### A target effective hole mass among crystals that contain tin

This section seeks, among 12 crystals that contain tin, one whose effective hole mass is 0.395 mₑ within 0.060 mₑ. Each candidate is calculated in turn with mBJ in VASP 6.6.1. All calculations start from structures relaxed earlier with r2SCAN. From earlier calculations, the minimum direct gap is available for every candidate. These values appear in the table that follows.

| candidate | structure | minimum direct gap (eV) |
|---|---|---|
| ZrHf2SnS8 | I-42m | 1.89 |
| Ti2SnPbO6 | P4/mmm | 1.51 |
| Ba3Ti2SnO9 | P4/mmm | 2.88 |
| Sr3HfSn2O9 | P4/mmm | 4.10 |
| ZrSnPb2O6 | Pmm2 | 3.75 |
| Si5Ge2SnC4 | R3 | 1.17 |
| ZrSnPb2O6 | Cm | 3.49 |
| HfSnO3 | cubic perovskite | 2.58 |
| HfSn2Pb3O9 | Cmmm | 3.77 |
| WSnO5 | C2 | 3.48 |
| Si2SnPbO8 | Imm2 | 2.81 |
| Si3SnO8 | Immm | 5.19 |

Within crystals that contain tin, earlier results show that the effective hole mass is mostly larger where the minimum direct gap is larger. This tendency guides the selection. First, Ba3Ti2SnO9 is calculated, giving an effective hole mass of 1.520 mₑ. Since the value is too high, a crystal with a smaller minimum direct gap is chosen next. This is ZrHf2SnS8, with 1.89 eV, and it gives 0.777 mₑ. Drawing a straight line through the last two results places the target near a minimum direct gap of 1.38 eV. The closest remaining candidate is Ti2SnPbO6, with 1.51 eV, which yields 0.446 mₑ. Here the tolerance is met, and this crystal is the one that was looked for.